Search over pressure for a wanted lattice parameter a in TaVO5 (Cmcm)

Runs with PET-OMAD-S in UPET 0.3.1 are to find the pressure at which the lattice parameter a of TaVO5 (Cmcm) is 6.8418 Å, within 0.0090 Å. Choice of setting is restricted to 0, 2, 4 and 6 GPa.

First run at 0 GPa: 7.0191 Å. Pressure usually shortens the lattice parameters. With the value too high, this points to 2 GPa, which gives 6.9473 Å.

The last two points, joined by a straight line, give about 4.9 GPa. Closest available is 4 GPa, giving 6.8940 Å. A straight line through the last two runs reaches the target near 6.0 GPa. The nearest available setting is 6 GPa, which gives 6.8434 Å. This is within tolerance, and the search ends after four runs.